A search over the biaxial strain in the (001) plane for a chosen birefringence of CeO2 (fluorite)

Using PBEsol in VASP, we seek the biaxial strain in the (001) plane for which the birefringence of CeO2 (fluorite) comes to -0.0094, allowing a tolerance of 0.0010. Because the runs could be performed only at -1, -0.5, 0 and +0.5 %, the search for the wanted value is restricted to these settings.

Starting at −0.5 %, the calculation returns 0.0107. The result lies above the target, and with only one run the direction is unknown, so a second run follows at −1 %, giving 0.0179. A linear estimate from the last two runs points to about +0.90 %, so we run at +0.5 %, the closest available setting, and obtain -0.0089. This meets the target of -0.0094 within the tolerance, and the search stops.